Locating the pressure at which In2SbP (R3m) attains a given lattice parameter c

We sought the pressure at which the lattice parameter c of In2SbP (R3m) reaches 20.79 Å to within 0.04 Å, using PBEsol calculations in VASP. Runs are available at 0, 2, 4 and 8 GPa and at no other settings.

The first run was performed at 0 GPa and gave 21.58 Å. The next setting, 4 GPa, was selected on physical grounds: the value so far was too high, and pressure usually shortens the lattice parameters. This run gave 21.14 Å. A straight line through the last two points reaches the target at about 7.2 GPa. The nearest available setting is 8 GPa, which gave 20.81 Å. The result is within the tolerance, and no further runs were needed. In total the search took three runs.